**W3Mo5N8 (P3m1): adjusting pressure to reach a set volume per atom**

This search aimed to find the pressure that brings the volume per atom of W3Mo5N8 (P3m1) to 9.83 Å³, within 0.01 Å³. All runs used PBEsol in Quantum ESPRESSO. Runs were only possible at 0, 2, 4 and 6 GPa.

We started at 0 GPa, which gave 9.88 Å³.

Because pressure lowers the volume per atom and the last result was too high, the next setting followed directly: 2 GPa. Its run gave 9.83 Å³. This was close enough to 9.83 Å³, which ended the search after two runs.